Which of 11 sheets that contain phosphorus reaches an electron affinity of 4.23 eV, within 0.04 eV? To answer this, the electron affinity is computed with PBE in GPAW for one candidate at a time. Before these calculations, the crystal structures had been relaxed with a different method, PBEsol.

Each candidate's band gap has been calculated before, and the table below summarizes these results.

```
candidate,band gap (eV)
SiGe10P12C,1.3
Ge5P6C,0.8
AlGaP2S6,1.5
ZrHfP2ICl,1.1
HgPSeS2,1.8
BePS3,2.1
AlFeP2S6,0.2
ZrHfP2I2,1.2
BePTe3,0.4
BePO3,3.2
ZrHfP2Cl2,1.2
```

Earlier results for sheets that contain phosphorus indicate that a larger band gap mostly goes with a smaller electron affinity, and the workflow uses this to choose among the candidates. The first calculation, for ZrHfP2ICl, yields 4.45 eV. With the last result too high, SiGe10P12C is chosen next for its larger band gap of 1.3 eV. Its calculation gives 4.20 eV. This crystal satisfies the target within the tolerance, which ends the search after two runs.